We determine the strain along [100] under uniaxial stress at which the density of IrWO4 (I4_1md) reaches 10.609 g/cm³ within 0.010 g/cm³, using CHGNet 0.3.0 calculations in the chgnet package. We considered exclusively the values -1.6, -0.8, 0, +0.8 and +1.6 %.

Initially, at 0 %, the value is 10.532 g/cm³.

The value so far is too low. Since stretching a crystal usually lowers its density, the next run uses -1.6 % and gives 10.608 g/cm³.

Agreement with the target of 10.609 g/cm³ is within the tolerance, which concludes the search after two runs.